## Pressure as a means of setting the volume per atom of Ni2AuIr (Pmmm)

The aim is to identify the pressure for which Ni2AuIr (Pmmm) exhibits a volume per atom of 13.267 Å³ within 0.010 Å³. The calculations employ SevenNet-0 as implemented in SevenNet 0.13.0. The available runs are restricted to settings of 0, 1.5, 3 and 4.5 GPa.

We begin at 0 GPa, which gives 13.434 Å³. The current value is too high. As pressure lowers the volume per atom, the appropriate next setting is 3 GPa, for which the calculation returned 13.268 Å³. The result agrees with the target of 13.267 Å³ within the tolerance, which concludes the search.